We are looking for a crystal with a longitudinal speed of sound of 5.58 km/s, give or take 0.08 km/s, among 12 crystals that contain silicon. Each candidate is calculated in turn with Tersoff, using LAMMPS.

For each candidate, the mean nearest-neighbour distance from previous calculations is listed below.

| candidate | structure | mean nearest-neighbour distance (Å) |
|---|---|---|
| SiC | wurtzite | 1.89 |
| Si3Ge7 | R3m | 2.41 |
| SiGe | Pm | 2.38 |
| Si3Ge5 | P-43m | 2.41 |
| SiGe | P-3m1 | 2.38 |
| Si11Ge3 | R3m | 2.36 |
| Si7Ge5 | Cm | 2.37 |
| SiGe7 | P-43m | 2.42 |
| Si11Ge | C2 | 2.36 |
| SiGe | Imm2 | 2.38 |
| SiGe | P3m1 | 2.39 |
| Si3Ge | P-4m2 | 2.37 |

Earlier results for crystals that contain silicon show that those with a larger mean nearest-neighbour distance mostly have a lower longitudinal speed of sound, which guides the choice here.

1. Starting with SiGe (P3m1): 6.39 km/s.
2. As the result is above the target, the next candidate should have a larger mean nearest-neighbour distance. SiGe7, at 2.42 Å, comes out at 5.57 km/s.

That is the one. Two runs in all.